## A screen of crystals of space group P3m1 by Young's modulus

We looked among 15 crystals of space group P3m1 for one whose Young's modulus came to 43.1 GPa, within 10.0 GPa, calculating one candidate after another with LDA in the unnamed code. Below are the candidates together with their mean nearest-neighbour distance, as found in earlier calculations.

\begin{tabular}{lr}
\hline
candidate & mean nearest-neighbour distance (Å) \\
\hline
CaZnO2 & 2.00 \\
MgZnO2 & 1.95 \\
TiSiC2 & 1.92 \\
Ga2InN3 & 1.96 \\
Mg2ZnCdO4 & 1.97 \\
Mg5CdSe6 & 2.55 \\
TiTaNbC3 & 2.18 \\
InAlN2 & 1.96 \\
Cd6TeSe3S2 & 2.56 \\
Zn5CdS6 & 2.31 \\
Zn5CdO6 & 1.95 \\
Zn5CdS5O & 2.22 \\
ZnCdO2 & 1.99 \\
Si3GeSnC3 & 1.94 \\
AlGa2N3 & 1.90 \\
\hline
\end{tabular}

For crystals of space group P3m1, earlier results suggested that a larger mean nearest-neighbour distance usually meant a lower Young's modulus, so the search followed that lead. First came Zn5CdO6, and its Young's modulus turned out to be 98.0 GPa. With the result too high, the next pick was CaZnO2, whose mean nearest-neighbour distance was larger at 2.00 Å. It gave 64.2 GPa. Since the value was above the target, TiTaNbC3 was tried next, with a larger mean nearest-neighbour distance of 2.18 Å. The result was 549.0 GPa. Contrary to the rule of thumb, TiTaNbC3 took the value further from the target. The mean nearest-neighbour distance alone did not decide the outcome, and the search continued. Since the value was above the target, Cd6TeSe3S2 was tried next, with a larger mean nearest-neighbour distance of 2.56 Å. The result was 43.0 GPa. The match was close enough to 43.1 GPa, and the search among the crystals ended with this one.